**Tuning the band gap of GaInP2 (P-4m2) by biaxial strain in the (001) plane**

For GaInP2 (P-4m2), the question was at which biaxial strain in the (001) plane its band gap would equal 1.719 eV, to within 0.010 eV. Runs with G0W0@PBE in VASP were made to answer it. These calculations were based on structures that had earlier been relaxed with PBEsol. Runs could be performed only at -2, -1, 0, +1 and +2 %.

The search began at 0 %, which gave 1.622 eV. The value was too low. Since one run alone did not show which way to go, a second run followed at +1 %, giving 1.565 eV. Drawing a straight line through the last two results placed the target near -1.7 %. The closest setting available was -2 %, and it gave 1.714 eV. The result lay within the tolerance of the target, so the search for 1.719 eV was complete after three runs.

The complete sequence of runs is summarised in the table that follows.

```
strain (%)  band gap (eV)
0                   1.622
1                   1.565
-2                  1.714
```